Out of 13 crystals that contain selenium, I want one whose band gap comes to 2.394 eV within 0.100 eV. The calculations use r2SCAN in GPAW 26.7.0, and I do them for one candidate at a time. The geometries come from an earlier relaxation with PBEsol.

The mean atomic mass of each candidate is known in advance, as listed here.

```
candidate	mean atomic mass (u)
CuSe2 (Pa-3)	74
Pb6SeS5 (P-6m2)	124
Hg4TeSeS2 (P3m1)	134
HgCdSe2 (P3m1)	118
CaY2Se4 (spinel)	76
BeSe (zinc blende)	44
Zn2SeS (Pmc2_1)	60
Cd4TeSeS2 (P3m1)	90
MgZnSe2 (P3m1)	62
Ba3Te2Se (P-6m2)	124
MgZn5Se6 (Pmm2)	69
Zn2TeSe (Pmc2_1)	84
CdSnTeSe (R3m)	109
```

Earlier results for crystals that contain selenium show that those with a higher mean atomic mass mostly have a smaller band gap. This relation guides the choice among the candidates.

I began with HgCdSe2. Its band gap comes out as 0.199 eV. Since the result is below the target, I picked a crystal with a lower mean atomic mass: MgZnSe2, at 62 u. It gives 2.275 eV. From the last two runs, a straight line reaches the target at a mean atomic mass of about 59 u. I took Zn2SeS (60 u), the nearest one left, and got 2.330 eV. The result meets the target value 2.394 eV, so this is the crystal I was looking for.